One candidate at a time, PBE calculations in VASP give the surface energy of 11 films that contain manganese, with the aim of reaching 1.19 J/m² within 0.08 J/m². Values of the mean nearest-neighbour distance for all candidates come from earlier calculations and are shown here.

| candidate | crystal structure | film | mean nearest-neighbour distance (Å) |
|---|---|---|---|
| MnAlInCu(110) | P4mm | 6.3 Å | 2.6250 |
| NbMnP(010) | Pnma | 5.4 Å | 2.4134 |
| Nb2MnSi6(001) | C222 | 19.6 Å | 2.5084 |
| Mn2RuSi(110) | F-43m | 4.1 Å | 2.4938 |
| MnCdTe2(10-10) | P-3m1 | 3.7 Å | 2.8666 |
| CaMnSi(100) | P4/nmm | 9.8 Å | 2.5508 |
| MnFeCoPt(110) | P4mm | 8.2 Å | 2.4774 |
| MnNiTe2(10-10) | P-3m1 | 10.5 Å | 2.6551 |
| MnNiSb(110) | half-Heusler | 4.2 Å | 2.4333 |
| MnCoNiPd(110) | Pmm2 | 6.5 Å | 2.4783 |
| MnNi(110) | P4/mmm | 10.4 Å | 2.4844 |

Since earlier results for films that contain manganese show that those with a larger mean nearest-neighbour distance mostly have a lower surface energy, the mean nearest-neighbour distance of each candidate offered a guide to where its surface energy would lie.

Starting with Nb2MnSi6(001), the calculation gives 1.94 J/m². With the value too high, a candidate with a larger mean nearest-neighbour distance follows. MnNiTe2(10-10), whose mean nearest-neighbour distance is 2.6551 Å, gives 0.38 J/m². The last two results, joined by a straight line, point to a mean nearest-neighbour distance of about 2.5789 Å. Running CaMnSi(100) (2.5508 Å), the nearest remaining, gives 1.24 J/m². This matches the target of 1.19 J/m², so the search stops with this crystal.